**Search over share of Ge replaced by Si for a chosen lattice parameter a of Ni2PdPtGe4 (Pm)**

MACE-MPA-0 calculations in MACE are used to find the share of Ge replaced by Si at which Ni2PdPtGe4 (Pm) has a lattice parameter a of 5.417 Å, to within 0.006 Å. Only the settings 0, 25, 50, 75 and 100 % are open for runs.

First run at 100 %: 5.311 Å. With the first run at one end of the range and its value too low, there is only one direction left to search. 75 % comes next and yields 5.400 Å.

Continuing in the same direction to 50 % gives 5.414 Å. This is within the tolerance, so the search ends.